Search over share of Br replaced by I for a target static permittivity in BeBr2 (Ibam)

This entry records the search for the share of Br replaced by I at which the static permittivity of BeBr2 (Ibam) reaches 4.12, within 0.04. Each run is a PBE+D3(BJ) calculation performed in VASP 6.6.1. Calculations are available only at the following settings: 0, 25, 62.5, 75 and 100 %.

A first calculation at 25 % returns 4.24. As the result exceeds the target and the direction of change is not yet known, a further run follows at 75 %, giving 4.65.

A linear estimate based on the last two results places the target near 10 %. The closest setting that can be used is 0 %, and it yields 4.09. The result is within the tolerance, so no further run is needed. In total, three runs were made.

The following table records every run discussed here, in the sequence of execution.

| share replaced (%) | static relative permittivity |
|---|---|
| 25 | 4.24 |
| 75 | 4.65 |
| 0 | 4.09 |